### Screening of films with (001) faces by minimum direct gap

Which of 10 films with (001) faces has a minimum direct gap of 6.5 eV, within 0.1 eV? The minimum direct gap is calculated for one candidate at a time, with r2SCAN+D3(BJ) in the unnamed plane-wave code. The following table lists the candidates together with their mean nearest-neighbour distance, taken from earlier calculations.

```
candidate      crystal structure    film  mean nearest-neighbour distance (Å)
Ag2SeO4(001)                Fddd   9.4 Å                               1.8635
ScN(001)               rock salt   4.5 Å                               2.1302
SnO2(001)                 rutile   9.7 Å                               1.9973
Na2Be2O3(001)             P2_1/c   9.8 Å                               1.7708
LaSbO4(001)                 Pbcn   7.7 Å                               2.0016
Ca2PN3(001)                 Cmce  16.8 Å                               1.8798
Sr5TeSe4(001)               I4/m   9.4 Å                               3.1029
BaTiS4(001)                 C2/c  11.1 Å                               2.3137
SiO2(001)                 rutile   9.4 Å                               1.7087
CO2(001)                P4_12_12  16.9 Å                               1.3455
```

For films with (001) faces, earlier results indicate that the minimum direct gap mostly falls as the mean nearest-neighbour distance rises. Candidates were therefore chosen on this basis. The first candidate is Na2Be2O3(001), and its minimum direct gap comes out as 3.8 eV. The last value lies below the target. Moving to a smaller mean nearest-neighbour distance, CO2(001) (1.3455 Å) is calculated, and 6.5 eV is obtained. The target of 6.5 eV is matched within the tolerance by this crystal, and the search was closed after two runs.